### Identifying a crystal with the required Fermi velocity from among crystals of space group Pmmm

This memo sets out a search among 12 crystals of space group Pmmm for a Fermi velocity of 3.75 ×10⁵ m/s within 0.10 ×10⁵ m/s, calculating one candidate at a time with PBEsol in GPAW.

Earlier calculations give the following values of volume per atom for the candidates.

```
candidate,volume per atom (Å³)
MnFeCoNi,10.47
CoCu3,11.18
NbCoAgRh,14.14
AlCo2Ni,11.05
ZrTiH2,11.16
ZrHfSiGe,17.90
TiMnGa2,14.13
Ta2AlIr,15.88
InCuAgIr,15.36
TiCoCu2,11.96
HfNbSi2,16.24
CoNiSiGe,11.48
```

The selection draws on earlier results for crystals of space group Pmmm, in which a larger volume per atom has mostly been accompanied by a higher Fermi velocity.

We began with ZrTiH2, which gives 2.91 ×10⁵ m/s.

The value falls short of the target. We therefore moved to TiCoCu2, whose volume per atom is larger at 11.96 Å³, and obtained 3.24 ×10⁵ m/s.

This is below the target, so a crystal with a larger volume per atom was chosen next: TiMnGa2, whose volume per atom is 14.13 Å³. It gives 3.20 ×10⁵ m/s.

Contrary to the rule of thumb, TiMnGa2 took the value further from the target, which shows that more than the volume per atom is involved. Next comes InCuAgIr, chosen for its larger volume per atom of 15.36 Å³ because the last result was too low, and it yields 6.79 ×10⁵ m/s.

The straight line through the two latest results meets the target at a volume per atom of about 14.32 Å³. Among the remaining crystals NbCoAgRh, with 14.14 Å³, is closest, and its result is 3.71 ×10⁵ m/s.

That identifies the crystal sought. The search is complete after five runs.